Searching among crystals of space group R3m for a wanted maximum zone-centre phonon frequency without LO shift

I tried to identify which of 14 crystals of space group R3m has a maximum zone-centre phonon frequency without LO shift matching 367 cm⁻¹ within 20 cm⁻¹. For this I ran PET-OMat-S+D3(BJ) calculations in UPET, one candidate at a time.

For each candidate, the mean nearest-neighbour distance is known from earlier calculations, as shown in the following table.

```
candidate,mean nearest-neighbour distance (Å)
InTe,2.823
ScInTeSe2,2.751
Mg5TeSe2S2,2.515
BiPTe2Se,2.861
Zr2BrN2Cl,2.361
NiICl,2.526
LaNbN2Cl2,2.329
YAgTeSe,2.892
LiYNCl,2.370
Y2GaInN4,2.312
Y2Ni2SiTe,2.588
Al2SbAs,2.513
BiSbTe2Se,3.021
BiAsTe2Se,2.919
```

My choice was guided by a trend in earlier results for crystals of space group R3m: those with a larger mean nearest-neighbour distance mostly have a lower maximum zone-centre phonon frequency without LO shift.

The first candidate I calculated was NiICl, and its maximum zone-centre phonon frequency without LO shift came out as 238 cm⁻¹. Because the result was too low, I looked for a smaller mean nearest-neighbour distance and chose Zr2BrN2Cl at 2.361 Å. I got 611 cm⁻¹. I drew a straight line through my last two results, which reaches the target at a mean nearest-neighbour distance of roughly 2.469 Å. I therefore chose Al2SbAs, whose mean nearest-neighbour distance is 2.513 Å, and got 364 cm⁻¹. So this is the crystal I was searching for, and I stopped at this point.